How the pressure sets the lattice parameter c of HfSi3O8 (Fmm2)

This section asks which pressure gives HfSi3O8 (Fmm2) a lattice parameter c of 13.76 Å, within 0.02 Å. Each run is a PET-OMat-S calculation in UPET 0.3.1. Runs are only possible at the following settings: 0, 1.5, 3 and 6 GPa.

A first calculation at 0 GPa yields 13.93 Å. So far the value is too high. Since pressure usually shortens the lattice parameters, the next run moves to the side that this points to, with 3 GPa, and gives 13.75 Å. This meets the tolerance, and the search ends here, having taken two runs in total.